This search looks for the share of Ga replaced by Al that brings the formation energy of Ga2InN3 (Cm) to -0.36 eV/atom, to within 0.03 eV/atom, using PET-OMat-S+D3(BJ) in UPET. Runs are available at 0, 25, 50, 75 and 100 % and at no other settings.

The first run, at 50 %, gives -0.68 eV/atom.
The result lies below the target. To find out which way to go, a second run is made at 25 %, and it gives -0.53 eV/atom.
Since the last step was on course but too small, the next run is placed further along, at 0 %, and yields -0.38 eV/atom.
With that, the target of -0.36 eV/atom is met within the tolerance, and three runs turned out to be enough.